### Setting the strain normal to the plane of SiGe2SnO8 (P2/m) by varying the biaxial strain in the (001) plane

At what biaxial strain in the (001) plane does the strain normal to the plane of SiGe2SnO8 (P2/m) reach -0.61 %, to within 0.10 %? We answer this with PBEsol calculations in VASP. Calculations are available only at -1, -0.5, +0.5 and +1 %, so the answer has to be one of these settings.

We begin at -0.5 % and obtain 0.56 %. +1 % is the next choice: the value is too high, and a crystal that is stretched in a plane usually gets thinner across it. It yields -1.11 %. Drawing a straight line through the last two results, we expect the target near +0.55 %. We therefore run at +0.5 %, the closest available setting, and obtain -0.56 %. Since this is within the tolerance of the target value, the search is complete after three runs.